## Searching crystals of two elements for a crystal of given maximum zone-centre phonon frequency without LO shift

I looked for a crystal among 9 crystals of two elements whose maximum zone-centre phonon frequency without LO shift is 399 cm⁻¹ to within 20 cm⁻¹, computing one at a time with LDA in GPAW.

Each candidate's mean nearest-neighbour distance, from earlier calculations:

| candidate | mean nearest-neighbour distance (Å) |
|---|---|
| VN (zinc blende) | 1.88 |
| LaSn3 (Cu3Au type) | 3.31 |
| HfW (CsCl type) | 2.83 |
| SiC (P6_3/mmc) | 1.78 |
| CoSb (NiAs type) | 2.53 |
| YB2 (P6/mmm) | 2.14 |
| SrHg (CsCl type) | 3.35 |
| TaGe (rock salt) | 2.58 |
| CdTe (rock salt) | 2.96 |

Among crystals of two elements, those with a larger mean nearest-neighbour distance have mostly had a lower maximum zone-centre phonon frequency without LO shift in earlier results. That guides which candidate to try. The first candidate is CdTe, with a maximum zone-centre phonon frequency without LO shift of 91 cm⁻¹. As the value fell short of the target, CoSb, whose mean nearest-neighbour distance is smaller at 2.53 Å, was calculated next and gave 289 cm⁻¹. By a linear estimate the target needs a mean nearest-neighbour distance of about 2.29 Å. I ran YB2 (2.14 Å), the nearest remaining, and got 637 cm⁻¹. Short answer: no hit. If the results so far and the search rule hold, the wanted crystal should have its mean nearest-neighbour distance between 2.14 Å and 2.53 Å, and the untried candidates all lie outside that range. Closest result: CoSb with 289 cm⁻¹.